# Pressure needed for MgTe (wurtzite) to reach a target minimum direct gap

For MgTe (wurtzite), the pressure was sought at which the minimum direct gap equalled 2.70 eV to within 0.02 eV. All runs used LDA in Elk. Before these calculations, all structures were relaxed with PBEsol. No runs could be made outside the settings 0, 1, 2, 3 and 4 GPa.

Run one was done at 0 GPa and gave 2.28 eV.

The initial setting was at one end of the range, and the result was too low. All remaining candidates lay on one side of it. The next run used 1 GPa and gave 2.40 eV.

The result moved toward the target without reaching it. The search continued to 3 GPa, which gave 2.61 eV.

A straight-line estimate through the last two results gave roughly 3.9 GPa. Rounded to the nearest available setting, 4 GPa, this yielded 2.70 eV.

That value lay within the tolerance, and the search was closed.

All runs from the steps above were collected in the table below, earliest first.

```json
[
  {"pressure (GPa)": 0, "minimum direct gap (eV)": 2.28},
  {"pressure (GPa)": 1, "minimum direct gap (eV)": 2.40},
  {"pressure (GPa)": 3, "minimum direct gap (eV)": 2.61},
  {"pressure (GPa)": 4, "minimum direct gap (eV)": 2.70}
]
```